From 10 crystals that contain scandium, a crystal with a maximum zone-centre phonon frequency without LO shift of 241.0 cm⁻¹, within 20.0 cm⁻¹, is to be found. Candidates are calculated singly with PET-MAD-S 1.6 in UPET 0.3.1. The mean nearest-neighbour distance of each candidate is known from earlier calculations and is listed below.

\begin{tabular}{lrr}
\hline
candidate & structure & mean nearest-neighbour distance (Å) \\
\hline
Sc2Hf2Al3 & P6/mmm & 2.818 \\
Sc2SnTe2S2 & I-4m2 & 2.701 \\
ScAlGaN3 & I4mm & 2.019 \\
Y6ScInN8 & C2/m & 2.388 \\
YSc2In2N5 & Imm2 & 2.288 \\
ScP2S4Cl & P4/mmm & 2.385 \\
Sc2GeTe2Se2 & Imm2 & 2.698 \\
Y3Sc4N7 & R-3m & 2.316 \\
Na2LiScF6 & Fm-3m & 2.127 \\
ScAs & rock salt & 2.742 \\
\hline
\end{tabular}

For crystals that contain scandium, earlier calculations indicate that the maximum zone-centre phonon frequency without LO shift is mostly lower where the mean nearest-neighbour distance is larger. Candidates are selected with this in mind.

1. The first candidate is Sc2SnTe2S2, with a maximum zone-centre phonon frequency without LO shift of 284.0 cm⁻¹.
2. Too high. A larger mean nearest-neighbour distance is chosen next, that of ScAs (2.742 Å), which yields 222.7 cm⁻¹.

The search among the crystals ends here, since this one fulfils the condition.